Sought is the crystal among 15 films that contain indium with a surface energy of 0.41 J/m², within 0.04 J/m². The surface energy is calculated one candidate at a time with SevenNet-l3i5 in SevenNet. Earlier calculations give the following values of mean nearest-neighbour distance for the candidates.

```
candidate       crystal structure    film  mean nearest-neighbour distance (Å)
InAs(11-20)              wurtzite   8.7 Å                                2.664
InBiO3(100)                  Pnma   6.1 Å                                2.136
YScInN3(010)                 Imm2   9.4 Å                                2.278
In4P3N(11-20)                 R3m   8.1 Å                                2.385
ScInO3(0001)                  R-3  19.1 Å                                2.089
InP(110)              zinc blende   4.2 Å                                2.515
YIn2N3(001)                  Immm  14.9 Å                                2.305
GaInAs2(11-20)               P3m1  10.5 Å                                2.522
AlInO3(11-20)                 R3c   5.2 Å                                1.934
In3Ni2(10-10)               P-3m1   7.5 Å                                2.581
LiInO2(110)              I4_1/amd   9.2 Å                                2.020
In2Ni(101)                 I4/mcm  10.5 Å                                2.640
GaInN2(010)                    Cm   5.1 Å                                1.962
InN(001)                rock salt  14.0 Å                                2.326
InCuO2(10-10)                R-3m   4.8 Å                                1.894
```

In choosing among the candidates, use is made of the observation that, for films that contain indium, a larger mean nearest-neighbour distance mostly goes with a lower surface energy.

First, InN(001) is calculated. Its surface energy is 0.62 J/m². The result is too high. InP(110), whose mean nearest-neighbour distance is larger at 2.515 Å, follows and gives 0.48 J/m². A straight line through the last two points meets the target at a mean nearest-neighbour distance of about 2.610 Å. The nearest remaining crystal is In3Ni2(10-10) (2.581 Å), which gives 0.94 J/m². In3Ni2(10-10) does not follow the rule of thumb, as its result moved away from the target. The mean nearest-neighbour distance thus does not account for everything, and the search is continued. Since the value is too high, InAs(11-20) is calculated next for its larger mean nearest-neighbour distance of 2.664 Å. The result is 0.41 J/m². This crystal is therefore the one that was sought, and the search ends.